Among 12 crystals of space group Imm2, we look for one whose Young's modulus is 211.09 GPa, to within 10.00 GPa. Each candidate is calculated separately with PET-OMat-S, using UPET. From earlier calculations, the mean nearest-neighbour distance of each candidate is already known. The values are listed below.

```
candidate     mean nearest-neighbour distance (Å)
AlGaInAs3                                  2.5249
Al2NiCu                                    2.5041
TaNbAs2                                    2.6295
Ta5MoC3N3                                  2.0934
Ta5NbC2N4                                  2.1122
MgHg2Te2Se                                 2.7586
Ga2InSbAs2                                 2.5604
Li3Co4Ni2Ge3                               2.4194
ZrHf2V                                     2.8020
TaVN2                                      2.1408
ZrHf3N4                                    2.2686
VMoSn2O8                                   2.0115
```

For crystals of space group Imm2, earlier results suggest a simple trend: the mean nearest-neighbour distance and the Young's modulus tend to move in opposite directions, so a larger mean nearest-neighbour distance mostly means a lower Young's modulus. We let this trend guide the search.

We start the search with ZrHf2V and obtain 61.56 GPa. That lies below the target, so we look for a smaller mean nearest-neighbour distance. The choice is Ga2InSbAs2, whose mean nearest-neighbour distance is 2.5604 Å, and the result is 70.80 GPa. This is too low, so we turn to a crystal with a smaller mean nearest-neighbour distance: Li3Co4Ni2Ge3, whose mean nearest-neighbour distance is 2.4194 Å. It gives 201.72 GPa. This is close enough to the target, so we have found the crystal in question.